### Which of the films that contain tantalum reaches a given surface energy

This part of the data set asks which of 11 films that contain tantalum has a surface energy of 2.84 J/m², within 0.10 J/m². The surface energy is calculated for one candidate at a time with PBE in Quantum ESPRESSO 7.5.

Earlier calculations give the mean nearest-neighbour distance for every candidate, as shown in the following table.

```
candidate      crystal structure    film  mean nearest-neighbour distance (Å)
TaNb2C3(010)                Immm   9.0 Å                               2.1412
TaNbC2(11-20)              P-6m2   6.1 Å                               2.1113
Ta2O5(110)                  Cmmm   7.4 Å                               1.8861
YTaO4(010)                  P2/c  16.6 Å                               1.9710
TaWMo(11-20)                P3m1   4.5 Å                               2.5926
TaCo3(0001)                 R-3m   4.2 Å                               2.4398
TaMoN2(10-10)              P-3m1  10.0 Å                               2.1459
TiTa2W3(100)                P2/m   5.6 Å                               2.6147
TaSiC2(10-10)             P6_3mc   8.3 Å                               1.9166
TaMo4(010)                  Fmmm   6.8 Å                               2.7053
TaN(10-10)                 P-62m  15.1 Å                               2.0470
```

Earlier results for films that contain tantalum show that those with a larger mean nearest-neighbour distance mostly have a higher surface energy. This guides the choice of candidates.

The first candidate is Ta2O5(110), and its surface energy comes out as 0.53 J/m².

The last result is too low, so a crystal with a larger mean nearest-neighbour distance is next: TaWMo(11-20), whose mean nearest-neighbour distance is 2.5926 Å. It gives 2.86 J/m².

This is the crystal that was looked for, found after two runs.